The task is to find which of 10 crystals that contain cadmium has a volume per atom of 29.872 Å³, within 0.400 Å³. We calculate the volume per atom for one candidate at a time with LDA in VASP. Each candidate comes with a known mean atomic mass, listed below.

| candidate | structure | mean atomic mass (u) |
|---|---|---|
| BeCdTeSe | Pmm2 | 82 |
| Mg2CdO3 | P-3m1 | 35 |
| Zn5CdHg2Te8 | Pm | 116 |
| CaCdSb | P-62m | 91 |
| CdHg2Te3 | C222 | 149 |
| MgCdTe2 | P4/mmm | 98 |
| CdSe | rock salt | 96 |
| CaCdSn | P-62m | 90 |
| Cd2TeS | P3m1 | 96 |
| Zn5Cd3S8 | Pm | 58 |

Within crystals that contain cadmium, earlier results link the two properties. Crystals with a higher mean atomic mass mostly have a larger volume per atom, and we pick the next candidate with this in mind.

First we calculate CdSe and get 21.715 Å³. Since the result is too low, the next candidate should have a higher mean atomic mass. We take CdHg2Te3 (149 u) and get 33.451 Å³. Too high. We pick Zn5CdHg2Te8, whose mean atomic mass is lower at 116 u, and obtain 29.340 Å³. The search stops here with no hit. Judging from the results and the selection rule, the mean atomic mass of the wanted crystal should lie between 116 u and 149 u, and no candidate left on the list has a mean atomic mass in that window. For reference, the nearest value came from Zn5CdHg2Te8: 29.340 Å³.